The aim is to find which of 17 crystals that contain molybdenum has a minimum direct gap of 1.495 eV, within 0.040 eV, calculating one candidate at a time with LDA (VWN) in FLEUR. As input, the calculations used structures previously relaxed with rev-vdW-DF2.

Known values of mean atomic mass for the candidates are collected below.

| candidate | mean atomic mass (u) |
|---|---|
| WMoSe3S (P3m1) | 91.5 |
| Mo4Te7Se (P3m1) | 113.0 |
| MoTeSe (P-6m2) | 100.8 |
| WMoSe4 (P-3m1) | 99.3 |
| Mo2Te3Se (P3m1) | 108.9 |
| WMoTe4 (Pmma) | 131.7 |
| WMoS4 (P-6m2) | 68.0 |
| MoSe2 (R3m) | 84.6 |
| WMoTeSe3 (P3m1) | 107.4 |
| W3MoSe6S2 (P3m1) | 98.8 |
| MoSe2 (P6_3/mmc) | 84.6 |
| WMoTe2Se2 (P3m1) | 115.5 |
| Mo4Te5SeS2 (Pm) | 97.1 |
| WMo3Se7S (P3m1) | 88.0 |
| MoS2 (R3m) | 53.4 |
| WMoTe3Se (P-3m1) | 123.6 |
| Mo2Se3S (P3m1) | 76.8 |

For crystals that contain molybdenum, earlier results indicate that minimum direct gap mostly falls where mean atomic mass is higher. The search uses this to pick candidates.

The first candidate is Mo4Te5SeS2, with a minimum direct gap of 0.841 eV. Too low. Next is MoS2, whose mean atomic mass of 53.4 u is lower, with a result of 1.730 eV. From the last two results, a straight line points to a mean atomic mass of about 65.0 u. Closest to that is WMoS4, with 68.0 u, which gives 1.511 eV. Being within the tolerance, this crystal concludes the search.